To pin down the biaxial strain in the plane normal to [001] at which Ru (hcp) had a volume per atom of 12.44 Å³, within 0.09 Å³, a series of PBEsol runs was made in the unnamed code. Only a fixed set of settings was available for the simulations: -4.86, -3.35, -3.23, -1, -0.63, 0 and +4.51 %.

The initial run was made at -1 % and gave 13.13 Å³. The value so far was too high. Since stretching a crystal usually gives it more volume, the next run used -4.86 %, which gave 12.39 Å³. This result fell within the tolerance, so no further runs were needed. In all, the search took two runs.